Which of 10 crystals that contain arsenic has a band gap of 0.660 eV, within 0.050 eV? Candidates are calculated one at a time with WC in FLEUR MaX-R8.1. All crystal structures had previously been relaxed using PBE.

For all candidates, the mean atomic mass is known in advance, as listed below.

```json
[
  {"candidate": "Ga5As2P3 (R3m)", "mean atomic mass (u)": 59},
  {"candidate": "Ga4SbAs2P (P-42m)", "mean atomic mass (u)": 73},
  {"candidate": "Al5Sb2As3 (C2)", "mean atomic mass (u)": 60},
  {"candidate": "Al5Sb2As2P (C2)", "mean atomic mass (u)": 56},
  {"candidate": "In2AsP (R3m)", "mean atomic mass (u)": 84},
  {"candidate": "Al3BAs2P2 (Pmm2)", "mean atomic mass (u)": 38},
  {"candidate": "GaInAsP (Pmm2)", "mean atomic mass (u)": 73},
  {"candidate": "Li2ZnCdAs2 (P-4m2)", "mean atomic mass (u)": 57},
  {"candidate": "InAs (wurtzite)", "mean atomic mass (u)": 95},
  {"candidate": "Li4Zn4AsP3 (P-43m)", "mean atomic mass (u)": 38}
]
```

For crystals that contain arsenic, earlier results link the mean atomic mass to the band gap. Those with a higher mean atomic mass mostly have a smaller band gap. The search makes use of this trend.

Candidate 1 is Li2ZnCdAs2. Its band gap is 0.000 eV.

The value lies below the target. The next choice is Al3BAs2P2, with a lower mean atomic mass of 38 u. It gives 0.613 eV.

This crystal is the one that was sought. Its value matches the target of 0.660 eV within the tolerance.